# Finding the thickness of a film with (010) faces at which Cd3HgTe4 (Cm) has a given band gap

Find the thickness of a film with (010) faces for which the band gap of Cd3HgTe4 (Cm) equals 1.59 eV, within 0.04 eV. The calculations use PBEsol and run in Quantum ESPRESSO 7.5. A calculation is possible at 4.6, 6.9, 9.2 and 11.5 Å, but at no other setting.

At 4.6 Å, the first calculation gives 2.04 eV.

Step 2. The value from the first run is too high. That run used an end setting, so all remaining settings lie on one side of it. We take 9.2 Å next. The result is 1.36 eV.

Now the target is bracketed by 4.6 Å and 9.2 Å. A run at 6.9 Å gives 1.59 eV.

The result lies within the tolerance. We are done after three runs.